### Screening crystals of space group Amm2 for a wanted mean nearest-neighbour distance

Goal: among 13 crystals of space group Amm2, find one with a mean nearest-neighbour distance of 2.144 Å (tolerance 0.040 Å). Each candidate is calculated separately in UPET 0.3.1 at the PET-OMAD-S level.

Candidates with their known mean atomic mass:

```
candidate      mean atomic mass (u)
Sr3Ca3ZnAu2Hg                   104
Al4AsN3                          28
Ba2TiSnO6                        54
Ta2Si3Ge                         86
NbWO5                            51
Au2BrCl                         127
Ca2GaGe                          56
PtIrRuMo3                       129
Nb3Cu2TeS6                       60
TiSnO3                           43
Ta2NbP3                          91
In2Cu3Ag                         88
HfTa3Si8                         79
```

Guide for the choice: in earlier results for crystals of space group Amm2, mean atomic mass and mean nearest-neighbour distance mostly rise together.

The first calculation, for PtIrRuMo3, gives 2.714 Å.

Since the value is too high, a crystal with a lower mean atomic mass is chosen next. This is Ta2Si3Ge, with 86 u, and it gives 2.687 Å.

To bring the value down, TiSnO3 is chosen (mean atomic mass 43 u, lower). Result: 1.924 Å.

To bring the value up, Ca2GaGe is chosen (mean atomic mass 56 u, higher). Result: 2.840 Å.

A straight line through the last two results puts the target at a mean atomic mass of about 46 u. Nearest among those left is NbWO5 (51 u), which gives 1.913 Å.

The result is below target. Next comes Ba2TiSnO6, whose mean atomic mass is higher at 54 u, and it gives 2.120 Å.

Match found. The search ends with this crystal.